Problem: find a crystal among 16 crystals of the Cu3Au type with a Debye temperature of 494.10 K, within 20.00 K. Method: calculate the Debye temperature with MACE-MPA-0 in MACE, candidate by candidate.

We begin from earlier calculations, which give the following mean nearest-neighbour distance for the candidates.

```
candidate	mean nearest-neighbour distance (Å)
CoAg3	2.857
MgPb3	3.461
MnPd3	2.792
PtIr3	2.742
La3Al	3.523
FeCu3	2.585
AlPd3	2.771
TiNi3	2.552
AgBi3	3.446
NaPb3	3.481
Fe3Mo	2.542
Ru3W	2.742
NbNi3	2.613
SrPb3	3.568
ScNi3	2.625
Al3In	2.987
```

Earlier results for crystals of the Cu3Au type show that those with a larger mean nearest-neighbour distance mostly have a lower Debye temperature. This guides the choice.

We begin with Al3In. Its Debye temperature comes out as 234.54 K. This is too low, so the next candidate should have a smaller mean nearest-neighbour distance: TiNi3, with 2.552 Å. It gives 511.05 K. Since this result lies within the tolerance, this crystal is the one sought.